This entry documents a search for the pressure at which ZrHf2TiO8 (R3m) attains a change in volume per atom of −2.2 % (tolerance 0.1 %), using PET-OMAD-S in UPET. The search is restricted to the computed settings, namely 2, 4, 6 and 8 GPa.

Starting at 4 GPa, the value obtained is −1.5 %.

The value is higher than required. A second run, at 6 GPa, is needed to see which way it changes, and it gives −2.2 %. This is within the tolerance, and the search ends here.